## Search for the share of Se replaced by Te that sets the volume per atom of LiFeSeS (P3m1)

At what share of Se replaced by Te does the volume per atom of LiFeSeS (P3m1) reach 18.290 Å³, within 0.080 Å³? Calculations with LDA in VASP are used to answer this. Calculations are available only at 0, 25, 75 and 100 %.

The search begins at 0 %, with a result of 17.227 Å³.

The value from the first run, at the end of the range, is too low. The search therefore continues on the one remaining side with 75 %, which yields 18.306 Å³.

This meets the target of 18.290 Å³ within the tolerance, and no further runs are needed.